Finding the biaxial strain in the (0001) plane that gives CoNiMoSi3 (R3m) a chosen density of states near the Fermi level

This search uses PBEsol in GPAW to find the biaxial strain in the (0001) plane at which CoNiMoSi3 (R3m) reaches a density of states near the Fermi level of 0.625 states/eV per atom within 0.010 states/eV per atom. Runs were not possible at arbitrary settings. We could use -0.8, 0, +0.8 and +1.6 % and no others.

At +1.6 %, the starting point, the calculation yields 0.760 states/eV per atom. With the starting setting at one extreme and its result too high, the remaining options all lay in one direction. Following that direction, 0 % was run next and gave 0.647 states/eV per atom. We are closer but not there yet. Continuing in the same direction to −0.8 %, we find 0.593 states/eV per atom. Neither −0.8 % nor 0 % gives a result within the tolerance, although the target of 0.625 states/eV per atom lies between them and they are neighbours among the available settings. We therefore take 0 % as the closest, with 0.647 states/eV per atom. If the result changed linearly between the two, the target would be reached at about −0.33 %.

For reference, all of these runs are collected in the following table, in the order they were carried out.

```
strain (%)  DOS within 0.2 eV of the Fermi level (states/eV per atom)
1.6                                                             0.760
0                                                               0.647
−0.8                                                            0.593
```